## A target effective electron mass among crystals of three elements

We ask which of 10 crystals of three elements has an effective electron mass of 0.298 mₑ, within 0.010 mₑ. We compute the effective electron mass for one candidate at a time with PBEsol+D3(BJ) in GPAW 26.7.0. Earlier calculations give the minimum direct gap of each candidate, as listed below.

```
candidate,minimum direct gap (eV)
GePbC2 (P-4m2),0.59
Na3ClO (Pm-3m),2.22
ZnSnO2 (I4mm),1.34
GaInS2 (R3m),0.97
CaMg2As2 (P-3m1),1.79
CaMg2Bi2 (P-3m1),0.77
GaInS2 (P-6m2),0.99
CaMg2Sb2 (P-3m1),1.44
GaAl3N4 (P-4m2),3.30
B4PN3 (P-6m2),0.41
```

In earlier results for crystals of three elements, a larger minimum direct gap usually accompanies a larger effective electron mass. Candidates are chosen with this in mind. We compute GaInS2 (P-6m2) first and obtain 0.146 mₑ. The value lies below the target, so we move to a larger minimum direct gap. CaMg2As2 has 1.79 eV and gives 0.365 mₑ. By a linear estimate, the target corresponds to a minimum direct gap of about 1.55 eV. CaMg2Sb2, at 1.44 eV, is the nearest remaining choice. It yields 0.297 mₑ. It matches 0.298 mₑ within the tolerance. The search ends after three runs.